Out of 11 crystals of four elements, the goal is one with a band gap of 1.244 eV, within 0.100 eV. Candidates are calculated one after another with PBE in Quantum ESPRESSO.

Here are the formation energies of the candidates, taken from calculations done before:

| candidate | formation energy (eV/atom) |
|---|---|
| Ga2In3As4P (Imm2) | -0.2647 |
| Ba2SrPbO (P4/mmm) | -1.3878 |
| Ge6Te3Se2S (C2/m) | -0.1249 |
| SrCoSO (Pmmm) | -1.1853 |
| Cs4RbBr2F3 (P4/mmm) | -2.2057 |
| ScAlAg2O4 (P-6m2) | -2.0527 |
| Al2CoCuRu2 (P4/mmm) | -0.2228 |
| Ba3ZnP2Se (P4/mmm) | -1.2324 |
| Ge3PbSe2S2 (Imm2) | -0.2655 |
| Sr2Hf3PbO9 (P4/mmm) | -3.0753 |
| Mg2ZnCdO4 (Pm) | -1.8857 |

A rule of thumb from earlier work on crystals of four elements: where the formation energy is higher, the band gap is mostly smaller. This guides the choice here.

1. First up is Al2CoCuRu2, with a band gap of 0.000 eV.
2. The result is below the target, so I moved to a crystal with a lower formation energy, namely SrCoSO (-1.1853 eV/atom). That gives 0.000 eV.
3. To bring the value up, the next candidate needs a lower formation energy. That is ScAlAg2O4, with -2.0527 eV/atom, which gives 1.547 eV.
4. The linear estimate through the last two runs is a formation energy near -1.8828 eV/atom. The best match left is Mg2ZnCdO4, with -1.8857 eV/atom, giving 1.252 eV.

So this crystal is the one, found after four runs.